Worked example: searching films that contain scandium for a target ionisation energy

The task: among 11 films that contain scandium, find one with an ionisation energy of 4.23 eV, give or take 0.09 eV. Each candidate is calculated separately with LDA, using VASP 6.6.1. Before these calculations, the crystal structures had been relaxed with PBE.

The table below lists the band gap of each candidate, known from earlier calculations.

| candidate | crystal structure | film | band gap (eV) |
|---|---|---|---|
| ScTaO4(001) | P2/c | 5.1 Å | 2.8 |
| YScInN3(010) | – | 7 Å, Y at the surface | 1.1 |
| YScAlN3(100) | C2/m | 9.6 Å | 0.9 |
| Sc2AlN3(001) | Immm | 18.5 Å | 0.6 |
| YScAlInN4(010) | Cm | 8.8 Å | 1.3 |
| Sc4InN5(001) | I4/m | 9.1 Å | 1.1 |
| ScAlN2(11-20) | P3m1 | 10.0 Å | 2.2 |
| Sc3InN4(11-20) | R-3m | 8.1 Å | 0.5 |
| Y2ScInN4(100) | I-4m2 | 9.6 Å | 1.1 |
| ScInCdO4(11-20) | R3m | 8.7 Å | 1.4 |
| ScTlS2(11-20) | P6_3/mmc | 9.5 Å | 1.3 |

Earlier results for films that contain scandium show that those with a larger band gap mostly have a higher ionisation energy. We use this to guide the choice.

Our first calculation is for ScInCdO4(11-20), and it gives an ionisation energy of 5.85 eV.

Since the result exceeds the target, the next candidate has a smaller band gap. This is Sc3InN4(11-20) (0.5 eV), which gives 4.07 eV.

From the last two results, a straight line points to a band gap of about 0.6 eV. Among those left, Sc2AlN3(001) is closest with 0.6 eV. The calculation gives 3.71 eV.

The result for Sc2AlN3(001) moved away from the target, against the rule of thumb. So the band gap is not all that counts here. Being below the target, the result points to a larger band gap. For YScInN3(010) (band gap 1.1 eV), the calculation gave 4.25 eV.

That matches the target of 4.23 eV, so the search ends with this crystal.